The strain along [110] under uniaxial stress is adjusted until the minimum optical phonon frequency of BeO (P4_2/mnm) lies within 0.4 cm⁻¹ of 191.5 cm⁻¹. Each run uses r2SCAN as implemented in the unnamed code. Only the settings -2, -1, 0, +1 and +2 % are accessible in the calculations.

At -1 %, the result is 186.7 cm⁻¹. The first value falls below the target. A second run at +1 % is needed to find the direction, and it gives 190.7 cm⁻¹.

The result moved toward the target without reaching it. A run further along, at +2 %, gives 192.5 cm⁻¹. No available setting gives a result within the tolerance. The target of 191.5 cm⁻¹ is bracketed by the neighbouring settings +1 % and +2 %. Of these, +1 % comes closest, with 190.7 cm⁻¹. A straight line through the two results meets the target at roughly +1.4 %.